# Among crystals of three elements, a crystal with the wanted mean nearest-neighbour distance

The task is to find, among 10 crystals of three elements, a crystal whose mean nearest-neighbour distance lies within 0.04 Å of 2.80 Å. Candidates are calculated one after the other with PET-OMat-S in UPET. Each candidate's mean atomic mass is known beforehand and is shown in the following table.

| candidate | mean atomic mass (u) |
|---|---|
| CrWN2 (Pmm2) | 66 |
| SiSnC8 (P1) | 24 |
| La3Zn2Tl (P-3m1) | 125 |
| Sn4TeS3 (Pm-3m) | 87 |
| Si7SnC4 (Cm) | 30 |
| Li6CoBi2 (P-62m) | 58 |
| Co7W3Mo3 (R3m) | 96 |
| NiCu3Ru (I4mm) | 70 |
| Gd2AgGe2 (P4/mbm) | 114 |
| Ga2InN3 (I4/mmm) | 49 |

Since earlier results for crystals of three elements show a higher mean atomic mass mostly going with a larger mean nearest-neighbour distance, the mean atomic mass is used to guide the choice.

Starting with Ga2InN3, the calculation gives 2.11 Å.

The result lies below the target. The next candidate therefore has a higher mean atomic mass: Co7W3Mo3, at 96 u, which gives 2.49 Å.

With the value too low, a candidate with a higher mean atomic mass follows. Gd2AgGe2, whose mean atomic mass is 114 u, gives 2.78 Å.

With a value of 2.78 Å, Gd2AgGe2 meets the target of 2.80 Å, after three runs in total.